Which of 12 films with (010) faces has an electron affinity of 2.15 eV, within 0.10 eV? We calculate the electron affinity one candidate at a time with HSE06@PBE in GPAW. The crystal structures had been relaxed with PBEsol before these calculations.

Earlier calculations give the band gap of each candidate:

| candidate | crystal structure | film | band gap (eV) |
|---|---|---|---|
| AlBN2(010) | Cm | 8.2 Å | 3.23 |
| Al3AsP2(010) | Imm2 | 5.9 Å | 0.82 |
| AgBi2S3Cl(010) | P2_1/m | 4.0 Å | 2.49 |
| GaInN2(010) | Cm | 8.4 Å | 1.73 |
| Al2In2BAs5(010) | Cm | 4.0 Å | 2.21 |
| Bi2Se3(010) | Pnma | 8.2 Å | 1.81 |
| Ga5As3P2(010) | Cm | 5.9 Å | 0.83 |
| SnSiO4(010) | Cmmm | 12.9 Å | 3.25 |
| Y2Si2O7(010) | P2_1/c | 5.4 Å | 5.48 |
| Na2LiN3O6(010) | Imm2 | 15.4 Å | 4.12 |
| K3Se2Cl3O7(010) | – | 8 Å, Se at the surface | 3.53 |
| Ga2InP3(010) | Imm2 | 17.7 Å | 1.49 |

Candidates are chosen using a trend seen in earlier results for films with (010) faces. Those with a larger band gap mostly show a smaller electron affinity. The first candidate is Al2In2BAs5(010), and its electron affinity comes out as 3.58 eV. The result exceeds the target. We move to a larger band gap and take Na2LiN3O6(010) (4.12 eV), which yields 2.19 eV. This is within the tolerance, so this crystal is the one sought.